Our aim is to find the share of In replaced by Al at which In2AsP (Pm) has a mean nearest-neighbour distance of 2.52 Å, within 0.01 Å. To this end we carry out a series of PBEsol calculations in the unnamed plane-wave code. We should keep in mind that runs are possible only at 0, 16.7, 50, 83.3 and 100 %.

The search opens with a run at 0 %, which gives 2.57 Å.

A value that is too high at an end of the range tells us which way to go, since settings exist on one side only. The next step is 16.7 %, and this run gives 2.52 Å. This meets the target of 2.52 Å within the tolerance, which brings the search to an end.